We looked for the pressure at which the shortest interatomic distance of MoSi2 (I4/mmm) comes to 2.426 Å, give or take 0.010 Å. All runs were done with PBE in the unnamed code. We only have calculations at -2, -1, 0, 3, 7, 15, 50, 75 and 100 GPa, so those are the settings to choose from.

The first run, at 0 GPa, gives 2.596 Å. So far the result is too high. We know that pressure usually brings the atoms closer together, so the search moves to 15 GPa. That run gives 2.563 Å. Drawing a straight line through the last two results puts the target near 77.3 GPa. The nearest setting we can use is 75 GPa, with a result of 2.425 Å. It is within the tolerance, so the search is done after three runs.